For GeTe (R3m), the biaxial strain in the (0001) plane is sought at which the strain normal to the plane comes to -1.2 %, with a tolerance of 0.3 %. Each run uses r2SCAN as implemented in GPAW 26.7.0. The available runs are restricted to the settings -2.4, -1.2, +1.2 and +2.4 %.

A first calculation at -1.2 % gives 1.4 %. As the current value is too high and a crystal that is stretched in a plane usually gets thinner across it, the search moves to +1.2 %. The result there is -1.2 %. The value is within the tolerance of the target, so the search stops here, after two runs in total.